Which of 9 crystals of space group P3m1 that contain phosphorus has an effective hole mass of 0.19 mₑ, within 0.01 mₑ? The effective hole mass is calculated for one candidate at a time with rSCAN in GPAW 26.7.0.

Earlier calculations give the minimum direct gap of each candidate:

| candidate | minimum direct gap (eV) |
|---|---|
| Ga3AsP2 | 1.65 |
| In3AsP2 | 0.59 |
| AlBSbP | 1.43 |
| Al6SbAs2P3 | 0.87 |
| Al3AsP2 | 2.89 |
| AlGa3P4 | 1.89 |
| InBSbP | 0.71 |
| B3AsP2 | 2.93 |
| YAlP2 | 1.93 |

For crystals of space group P3m1 that contain phosphorus, previous results link a larger minimum direct gap to a larger effective hole mass in most cases, which informs the next choice. Starting with YAlP2 gives an effective hole mass of 1.24 mₑ. To bring the value down, In3AsP2 is taken next, with a smaller minimum direct gap of 0.59 eV. It gives 0.11 mₑ. Joining the last two results by a straight line, the target corresponds to a minimum direct gap near 0.68 eV. Next is InBSbP, at 0.71 eV, giving 0.19 mₑ. It matches the target of 0.19 mₑ. Search complete after three runs.